Search over strain along [11-20] under uniaxial stress for a chosen uniaxial stress of Os (hcp)

This search sought the strain along [11-20] under uniaxial stress giving Os (hcp) a uniaxial stress of -6.88 GPa, within 1.00 GPa. All runs used LDA with Quantum ESPRESSO 7.5. Runs were possible only at -2, -1, +1 and +2 %.

The first run, at +2 %, gave 12.55 GPa. It is known that more stretching needs more tensile stress. Because the current value was too high, -1 % was chosen next. It gave -7.24 GPa. The result fell inside the tolerance, so no further runs were made. The search took two runs.